Among 13 crystals of space group Pmm2, we want the one whose estimated Vickers hardness lies within 0.1 GPa of 5.8 GPa. We calculate the estimated Vickers hardness for one candidate at a time with PET-OMat-S, using UPET 0.3.1. The formation energies of the candidates, known from earlier calculations, are as follows:

\begin{tabular}{lr}
\hline
candidate & formation energy (eV/atom) \\
\hline
Al5GaAsP5 & -0.5664 \\
AlGaIn2As4 & -0.3031 \\
Al4In4Sb5As3 & -0.1824 \\
Al2SbP & -0.3310 \\
InBAsP & 0.1258 \\
AlIn5As4P2 & -0.2704 \\
AlGa2InSb4 & -0.1247 \\
AlBSbAs & 0.1615 \\
AlGaIn2Sb3As & -0.1412 \\
AlGaInSb3 & -0.1207 \\
AlGaSbP & -0.2654 \\
Ga3In3As5P & -0.2679 \\
GaIn3Sb2As2 & -0.1587 \\
\hline
\end{tabular}

We rely on a trend seen earlier for crystals of space group Pmm2: where the formation energy is higher, the estimated Vickers hardness is mostly lower. This helps decide which candidate comes next.

1. Run 1: AlGaInSb3, giving 3.5 GPa.
2. To bring the value up toward the target, we try a lower formation energy. Al5GaAsP5, at −0.5664 eV/atom, gives 6.9 GPa.
3. To bring the value down toward the target, we try a higher formation energy. Al2SbP, at −0.3310 eV/atom, gives 5.3 GPa.

Based on the results so far and the rule used to guide the search, the crystal we want should have a formation energy between −0.5664 eV/atom and −0.3310 eV/atom. None of the remaining untried candidates falls in that range. The closest result was that of Al2SbP, at 5.3 GPa.